Which of 15 crystals that contain bismuth has a density of 4.7 g/cm³, within 0.3 g/cm³? The density is calculated with PBE in VASP, one candidate at a time. For guidance, here is the known mean atomic mass of each candidate:

```
candidate    structure  mean atomic mass (u)
BiN            WC type                 111.5
InBiSe4           I222                 106.6
Bi2CS3            Amm2                  87.7
GaBiSe3           P4mm                 103.1
In2BiSb            R3m                 140.1
RuBi            P4/mmm                 155.0
Si3Bi2TeSe2     I4/mmm                  98.5
Mg2BiN3         P6/mmm                  49.9
BiS7              P4/m                  54.2
BiS4             P-43m                  67.4
BiS2            rutile                  91.0
Bi3F2            P-3m1                 133.0
HfBiH2           P-6m2                  97.4
AuBiO3        P6_3/mmc                  90.8
BiSe3            Fm-3m                 111.5
```

We rely on a trend seen in crystals that contain bismuth. There, the density is mostly higher when the mean atomic mass is higher. The trend applies only to crystals that contain bismuth.

The search begins with RuBi. The result is 13.1 g/cm³.

Since the result is too high, the next choice is BiS4, with a lower mean atomic mass of 67.4 u. The calculation gives 4.8 g/cm³.

This crystal is the one we were looking for. The search ends after two runs.